We seek, among 10 crystals of space group Pmm2 that contain oxygen, one with a shear modulus of 41.8 GPa (tolerance 2.0 GPa). Candidates are calculated one by one with PET-OMat-S in UPET.

For reference, earlier calculations provide the mean nearest-neighbour distance of every candidate:

| candidate | mean nearest-neighbour distance (Å) |
|---|---|
| ZrHf2MoO8 | 2.09 |
| TiWO5 | 1.86 |
| Ca2NbFeO6 | 2.02 |
| KLaHf2O6 | 2.19 |
| NbFePb2O6 | 2.01 |
| TiTaPb2O6 | 2.14 |
| CaTi2PbO6 | 1.97 |
| Cr2TlBiO6 | 1.99 |
| HfWO5 | 1.91 |
| Zr2HfMoO8 | 2.10 |

For crystals of space group Pmm2 that contain oxygen, earlier results show the shear modulus is mostly higher where the mean nearest-neighbour distance is larger. That points the way. The calculation for NbFePb2O6, taken first, gives 23.9 GPa. Too low. We therefore take Zr2HfMoO8, whose mean nearest-neighbour distance is larger (2.10 Å), and obtain 88.6 GPa. The linear estimate for the mean nearest-neighbour distance is about 2.03 Å. The nearest candidate left is Ca2NbFeO6 (2.02 Å), giving 41.7 GPa. This is the crystal we were looking for, so the search ends here.